We seek the biaxial strain in the (001) plane at which the maximum zone-centre phonon frequency without LO shift of CdZnS2 (P-4m2) comes to 302 cm⁻¹, within 1 cm⁻¹. Each run is a calculation with PBEsol in VASP. The available runs are limited to 0, +0.75, +1.5 and +2.25 %.

The search starts at 0 %, where the value is 307 cm⁻¹.

With the first run at the edge of the range and its value too high, one side of the range is closed. The next run is at +1.5 %. Its value is 298 cm⁻¹.

A linear estimate from the last two runs puts the target near +0.83 %. We run at +0.75 %, the closest available setting, and obtain 302 cm⁻¹.

This value is close enough to the target of 302 cm⁻¹. No further run is needed.